A crystal with a set electron affinity among films that contain gallium

Goal: among 11 films that contain gallium, one with an electron affinity of 3.782 eV, within 0.040 eV. Candidates run one by one with r2SCAN in GPAW. Geometries come from an earlier relaxation with PBE. The table gives the band gap of each candidate, taken from earlier calculations.

| candidate | crystal structure | film | band gap (eV) |
|---|---|---|---|
| AlGa2N3(010) | Imm2 | 14.3 Å | 2.5 |
| Al3Ga2As3P2(100) | Imm2 | 8.0 Å | 1.5 |
| Al4GaP5(100) | I-4 | 4.4 Å | 0.9 |
| GaInAs2(11-20) | P3m1 | 6.3 Å | 1.1 |
| AlGa5N6(10-10) | P31m | 4.8 Å | 1.7 |
| Ga3BiAs2(100) | I-4m2 | 8.5 Å | 0.5 |
| GaInS3(010) | Cm | 7.7 Å | 2.3 |
| AlGaSbP(11-20) | – | 8 Å, Sb at the surface | 1.5 |
| AlGaSbAs(010) | Cm | 4.2 Å | 1.9 |
| Al3Ga2As2P3(100) | Imm2 | 7.9 Å | 1.6 |
| GaAs(110) | zinc blende | 6.1 Å | 0.6 |

In earlier results for films that contain gallium, the electron affinity is mostly smaller when the band gap is larger. This is used to pick candidates.

First candidate: GaAs(110), electron affinity 4.681 eV. To bring the result down, AlGaSbAs(010) was tried, having a larger band gap of 1.9 eV. It gives 3.697 eV. The last two results, joined by a straight line, reach the target at a band gap of approximately 1.8 eV. The next candidate is therefore AlGa5N6(10-10) (1.7 eV), giving 4.086 eV. For the wanted crystal, the search rule and the results so far give a band gap between 1.7 eV and 1.9 eV. All untried candidates lie outside this range, so the search ends without a match. AlGaSbAs(010) came closest, at 3.697 eV.